Which share of Ni replaced by Cu gives the wanted distance to the site's neighbours for Co3Ni4Pt (P4/mmm)

Target: a distance to the site's neighbours of 2.607 Å for Co3Ni4Pt (P4/mmm), within 0.002 Å. I vary the share of Ni replaced by Cu and calculate with PET-OMat-S, using UPET. I have no settings other than 0, 6.25, 12.5 and 25 % to work with.

Starting point 6.25 %. Result: 2.579 Å. Below the target. To find the direction, I add a run at 25 %. It gives 2.606 Å. This is close enough to 2.607 Å. The search ends after two runs.